In this exercise, the minimum direct gap of 15 crystals of space group P3m1 that contain sulfur is calculated candidate by candidate with r2SCAN in GPAW, until one is found at 2.036 eV within 0.070 eV.

The formation energy of each candidate is known from earlier calculations and is listed in the following table.

| candidate | formation energy (eV/atom) |
|---|---|
| Zn4SeS3 | -0.96 |
| HgPbS2 | -0.34 |
| Mg3Cd3SeS5 | -1.21 |
| Zn5HgTe3S3 | -0.60 |
| MgPb2Se2S | -0.91 |
| MgHg2S3 | -0.72 |
| Cd4Hg2Se5S | -0.59 |
| ZnPbS2 | -0.68 |
| BePb2SeS2 | -0.57 |
| Cd2TeS | -0.64 |
| Zn8Se3S5 | -0.94 |
| Mg3Se2S | -1.53 |
| CdPbS2 | -0.61 |
| BeCd2SeS2 | -0.78 |
| Cd6Te2Se3S | -0.68 |

Among crystals of space group P3m1 that contain sulfur, a higher formation energy has mostly gone together with a smaller minimum direct gap in earlier results. We use this tendency to choose among the candidates.

We begin with BePb2SeS2, for which the calculation gives 1.497 eV. The value lies below the target, which points to a crystal with a lower formation energy. For BeCd2SeS2, with -0.78 eV/atom, the result is 1.417 eV. The rule of thumb fails for BeCd2SeS2, whose result lies further from the target. Other factors besides the formation energy must play a part. We continue the search. As the result is too low, we proceed to Zn4SeS3, whose formation energy of -0.96 eV/atom is lower. The calculation gives 2.243 eV. Assuming a straight-line relation between the last two results, we arrive at a formation energy of about -0.91 eV/atom. Taking MgPb2Se2S, at -0.91 eV/atom the nearest remaining, we find 1.053 eV. Too low a value calls for a lower formation energy. The next candidate is Zn8Se3S5, at -0.94 eV/atom, and it yields 2.029 eV. This crystal is therefore the one sought, and the search ends here.